Looking through bismuth-doped crystals for the target change in volume per atom

We go through 10 bismuth-doped crystals one at a time, computing the change in volume per atom with PBEsol in GPAW, until one lands within 0.10 % of -0.70 %. Earlier calculations give the distance to the site's neighbours for each candidate, listed in the table below.

| candidate | crystal structure | defect | mean distance to neighbours (Å) |
|---|---|---|---|
| HfSnS4 | Imma | Bi-doped, cell of 24 atoms | 2.7105 |
| Ba2Sn | Pnma | Bi-doped, cell of 24 atoms | 3.7281 |
| Cu2ZnSnS4 | I-42m | Bi-doped, cell of 32 atoms | 2.6227 |
| MgZn2Cd3Te6 | P3m1 | Bi-doped, cell of 36 atoms | 2.8074 |
| Si2Ge9Sn | P3m1 | Bi-doped, cell of 48 atoms | 2.7016 |
| Ge3Sn3N8 | R-3m | Bi-doped, cell of 28 atoms | 2.2515 |
| ZnCdCu4Sn2S8 | P-42m | Bi-doped, cell of 32 atoms | 2.6209 |
| Zn6TeSeS4 | P3m1 | Bi-doped, cell of 48 atoms | 2.6049 |
| AuSb2 | Pa-3 | Bi-doped, cell of 24 atoms | 2.8730 |
| Ta2NbWC4 | P3m1 | Bi-doped, cell of 32 atoms | 2.3878 |

For bismuth-doped crystals, earlier results link a larger distance to the site's neighbours to a smaller change in volume per atom in most cases. That guides which candidate comes next.

1. The calculation for Bi-doped Ta2NbWC4, our first pick, gives 2.87 %.
2. Above target, so a larger distance to the site's neighbours is next: Bi-doped AuSb2 (2.8730 Å) gives 0.68 %.
3. That is too high, so we move to a crystal with a larger distance to the site's neighbours: Bi-doped Ba2Sn, at 3.7281 Å. It gives -0.67 %.

That settles it. This crystal is the one sought, found after three runs.